## Finding the share of In replaced by Al that gives InP (zinc blende) a desired Young's modulus

Suppose we need the Young's modulus of InP (zinc blende) to be 81 GPa, within 2 GPa. Calculations with PBEsol in VASP tell us which share of In replaced by Al achieves this. Calculations are available only at the following settings: 0, 25, 50, 75 and 100 %.

We begin at 50 % and obtain 98 GPa. Being above the target, this result calls for a second run to find the trend. At 100 % we obtain 117 GPa. A straight line through the last two runs reaches the target at about 5 %. The nearest available setting is 0 %, which gives 82 GPa. That is close enough to the target of 81 GPa, and the search stops.